## Picking out one of the crystals of space group C2/m by its effective hole mass

So here's the problem: of 14 crystals of space group C2/m, which one has an effective hole mass of 0.362 mₑ, to within 0.060 mₑ? We'll compute the effective hole mass one candidate at a time, with PBEsol in the unnamed code. So before starting, here is the band gap of each candidate, as found in earlier calculations.

| candidate | band gap (eV) |
|---|---|
| ScAl3Ga2N6 | 2.87 |
| NaAl3Ag2O6 | 1.31 |
| Sc4Ga3N7 | 0.61 |
| YAlN2 | 0.62 |
| Sc2Al2SiO8 | 3.80 |
| Ca2Mg4TeS5 | 1.58 |
| Si3SnO8 | 3.35 |
| Li2AlGaO4 | 4.76 |
| Nb2Mn2O7 | 0.97 |
| Cs3LaLu2S6 | 2.04 |
| Sr2MgB2Se6 | 0.98 |
| Sc3Al2GaN6 | 0.69 |
| SiGe4SnN8 | 1.45 |
| YGaO3 | 2.87 |

Among crystals of space group C2/m, a larger band gap has mostly gone with a larger effective hole mass in earlier results, so we can use the band gap as a guide.

The first candidate is ScAl3Ga2N6, which gives 0.634 mₑ.

We're over the target, so the next candidate should have a smaller band gap. Cs3LaLu2S6 has 2.04 eV, and it comes out at 0.633 mₑ.

Too high. We go to a smaller band gap and take Ca2Mg4TeS5, whose band gap is 1.58 eV. That gives 0.400 mₑ.

This is close enough to the target of 0.362 mₑ, so the search can stop with this crystal.